At which biaxial strain in the (0001) plane does the density of SiSn3O8 (R-3) reach 6.607 g/cm³, within 0.010 g/cm³? This is answered with MACE-MPA-0 calculations in MACE. The available settings are limited to 0, +0.8, +1.6 and +2.4 %.

The first run, at 0 %, gives 6.840 g/cm³. The last result was too high. Given that stretching a crystal usually lowers its density, +1.6 % is chosen next. It yields 6.682 g/cm³. By a linear estimate the target lies at about +2.36 %. The next run is at the nearest available setting, +2.4 %: 6.605 g/cm³. The target was 6.607 g/cm³. This result is within tolerance, and the search stops here.